Which of 8 crystals of three elements has a volume per atom of 14.0 Å³, within 0.4 Å³? To answer this, I calculated the volume per atom of one candidate after another with r2SCAN+rVV10 in VASP.

I used the already known mean atomic masses of the candidates, collected in the following table.

| candidate | mean atomic mass (u) |
|---|---|
| Si3Ge4Sn (R3m) | 61.69 |
| Hf3SeS5 (P3m1) | 86.08 |
| TiMo3Se8 (Imm2) | 80.62 |
| NbWS4 (C2/m) | 67.50 |
| NbMoSe4 (P-6m2) | 84.12 |
| YAlO3 (R-3c) | 32.78 |
| SrMgO2 (P4/mmm) | 35.98 |
| ReSnS4 (P-6m2) | 72.19 |

Among crystals of three elements, a higher mean atomic mass has mostly gone with a larger volume per atom in earlier results, and I chose candidates accordingly. Starting with Si3Ge4Sn, I obtain 23.0 Å³. To bring the result down, I turned to YAlO3, which has a lower mean atomic mass of 32.78 u. Its result is 10.0 Å³. From a linear estimate based on the last two results, the target corresponds to a mean atomic mass near 41.68 u. The closest remaining candidate is SrMgO2, with 35.98 u. Its result is 13.9 Å³. That is within the tolerance of the target, and I stopped the search at this crystal.